Searching crystals that contain magnesium for a target volume per atom

The volume per atom of 9 crystals that contain magnesium is calculated one by one with PBE+D3(BJ) in VASP 6.6.1 until one comes within 0.600 Å³ of 25.588 Å³. The candidates are listed below together with their known mean atomic masses.

| candidate | mean atomic mass (u) |
|---|---|
| MgSbSe3 (R-3) | 76.60 |
| Mg3As2 (Pn-3m) | 44.55 |
| MgO (rock salt) | 20.15 |
| MgCdS10 (C2/m) | 38.11 |
| MgIn2Se4 (spinel) | 81.40 |
| CaMgF4 (Pmmn) | 23.40 |
| LiMgAs (P4/nmm) | 35.39 |
| Mg10GeBi (C2) | 43.72 |
| Mg3BiSb (P3m1) | 80.73 |

For crystals that contain magnesium, earlier results indicate that the mean atomic mass and the volume per atom tend to rise together: a higher mean atomic mass mostly means a larger volume per atom. The choice of candidates follows this.

The first candidate is CaMgF4, and its volume per atom comes out as 11.846 Å³. This is below the target, and MgSbSe3 is chosen next for its higher mean atomic mass of 76.60 u. It yields 25.763 Å³. With this, the search has found the crystal it was looking for after two runs.